### Finding the strain along [010] under uniaxial stress that gives ZrHfTa2Te8 (P2/m) a chosen uniaxial stress

Let's find the strain along [010] under uniaxial stress at which the uniaxial stress of ZrHfTa2Te8 (P2/m) hits -0.852 GPa, within 0.200 GPa. We use VASP with r2SCAN+D3(BJ) for each run. The settings we can run are -2.4, -1.2, +1.2 and +2.4 %, and those are the only ones available to us.

A first run at +1.2 % gives 0.881 GPa. The result is too high. It helps to recall that more stretching needs more tensile stress. Following that, we try -1.2 %, which gives -0.796 GPa. That is within the tolerance, and the search stops after two runs.